# Matching a wanted bulk modulus across crystals of space group Pm-3m that contain oxygen

Which of 8 crystals of space group Pm-3m that contain oxygen has a bulk modulus of 84.3 GPa, within 2.0 GPa? The bulk modulus is calculated with BEEF-vdW in VASP, one candidate at a time.

Previous calculations supply the mean nearest-neighbour distance for all candidates. They are collected in the following table.

| candidate | mean nearest-neighbour distance (Å) |
|---|---|
| Ca3SiO | 2.564 |
| Y3ScO | 2.642 |
| Ba3InO | 3.004 |
| Y3InO | 2.598 |
| Ca3GeO | 2.578 |
| Y3AlO | 2.564 |
| Y3GaO | 2.553 |
| Sr3InO | 2.850 |

Guide for the search: in earlier results for crystals of space group Pm-3m that contain oxygen, a larger mean nearest-neighbour distance mostly came with a lower bulk modulus.

1. The calculation for Ba3InO, the first candidate, gives 31.4 GPa.
2. Too low, so we move to a smaller mean nearest-neighbour distance. For Ca3GeO, with 2.578 Å, the result is 54.2 GPa.
3. Below the target: the next choice is Ca3SiO, with a smaller mean nearest-neighbour distance of 2.564 Å, giving 57.7 GPa.
4. The value falls short of the target. A crystal with a smaller mean nearest-neighbour distance is next, Y3GaO with 2.553 Å, and it gives 84.1 GPa.

This is the crystal sought. It was found after four runs.